The question considered here is the pressure at which Y (hcp) attains a volume per atom of 14.8 Å³, with a tolerance of 0.7 Å³. Calculations with r2SCAN, carried out in the unnamed code, are used to answer it. Calculations are available only at -2, -1, 0, 3, 7, 15, 30, 50, 75 and 100 GPa.

At 0 GPa, the starting point, the calculation gives 33.5 Å³. The value obtained so far is too high. Since pressure lowers the volume per atom, the next setting is 7 GPa, which gives 29.1 Å³. A straight line through the two most recent results suggests the target near 29.8 GPa. The closest available setting is at 30 GPa, and there the value is 22.0 Å³.

The last two results, joined by a straight line, point to about 53.3 GPa. The nearest available setting is used, at 50 GPa, and gives 18.9 Å³. On a linear estimate from the last two points, the target would be met at about 76.5 GPa. A run at 75 GPa, the nearest setting available, gives 16.4 Å³. A linear estimate from the last two runs places the target at about 91.0 GPa. The run is made at 100 GPa, the nearest available setting, and gives 14.7 Å³. With this result inside the tolerance, the search is complete after six runs.